The aim is to find the biaxial strain in the (110) plane at which the density of HfSi2GeO8 (I-4m2) reaches 5.71 g/cm³, to within 0.01 g/cm³. Calculations with SevenNet-0 in SevenNet 0.13.0 are used for this. The available settings are limited to -1, 0, +1 and +2 %.

Starting at −1 % gives 5.87 g/cm³. Because stretching a crystal usually lowers its density, a value that is too high points towards 0 %. That setting yields 5.82 g/cm³.

From the last two runs, a linear estimate places the target at roughly +2.2 %. The run at +2 %, the nearest setting, yields 5.70 g/cm³. That is close enough to 5.71 g/cm³, and the search finishes here.